## How the biaxial strain in the (100) plane was adjusted to set the density of TaNbO4 (P2_1/c)

The task was to find the biaxial strain in the (100) plane that brought the density of TaNbO4 (P2_1/c) to 7.93 g/cm³, within 0.01 g/cm³. Each run was an r2SCAN calculation done in VASP. We restricted ourselves to 0, +1.2, +2.4 and +3.6 %, because no calculations could be carried out at any other setting.

We started at +1.2 % and got 7.84 g/cm³. At this point the value was too low. We knew that stretching a crystal usually lowers its density, so we chose 0 % as the next setting, on the side that this pointed to. It gave 7.93 g/cm³. That result fell within the tolerance of the target, and we ended the search after two runs.